A volume per atom of 10.56 Å³, within 0.01 Å³, is targeted for ScPO4 (I4_1/amd) by varying the strain along [100] under uniaxial stress. All runs were made in VASP with r2SCAN. Only a fixed set of settings can be used for the runs, namely 0, +0.8, +1.6 and +2.4 %.

Starting at 0 %, the result is 10.51 Å³. The value so far is too low. Since stretching a crystal usually gives it more volume, the next run uses +0.8 %, which gives 10.56 Å³. The result is close enough to the target of 10.56 Å³, and two runs were needed in total.